At which biaxial strain in the (001) plane does the volume per atom of Mg4CdO5 (I-4m2) reach 12.693 Å³, within 0.006 Å³? Calculations with r2SCAN in VASP answer this. Runs can be made at -0.8, 0, +0.8 and +1.6 % only.

A first calculation at +1.6 % yields 12.725 Å³.
The last result was too high. In general, stretching a crystal usually gives it more volume. This led to +0.8 % as the next setting, with a result of 12.695 Å³.
This is within the tolerance, and the search ended.